The aim was to find the biaxial strain in the (11-20) plane at which the density of Ga2InAsN2 (P3m1) reached 6.238 g/cm³, within 0.010 g/cm³. This was answered with PET-MAD-S 1.6 calculations in UPET. No runs were possible between or beyond the listed settings, which were -3, -2, -1 and 0 %.

The first run, at 0 %, gave 6.085 g/cm³. The value so far was too low. Since stretching a crystal usually lowers its density, the next run used -2 %, which gave 6.237 g/cm³. This was close enough to 6.238 g/cm³, and the search was closed after two runs.